Here the goal is a minimum optical phonon frequency of 328.60 cm⁻¹ for NiSi2 (fluorite), to within 1.00 cm⁻¹, by adjusting the pressure. I did the calculations with LDA in VASP 6.6.1. Runs are only possible at 0, 2, 4, 6 and 8 GPa, so I'll stick to those.

First I tried 2 GPa. That gives 321.04 cm⁻¹. That falls short of the target. With only one run the direction is unknown, so I checked 0 GPa, which gives 313.24 cm⁻¹. From a linear estimate on the last two runs, the target should be at about 3.9 GPa. I went with 4 GPa, the nearest option, and it gives 328.45 cm⁻¹. That meets the target: at 4 GPa I get 328.45 cm⁻¹, after three runs in total.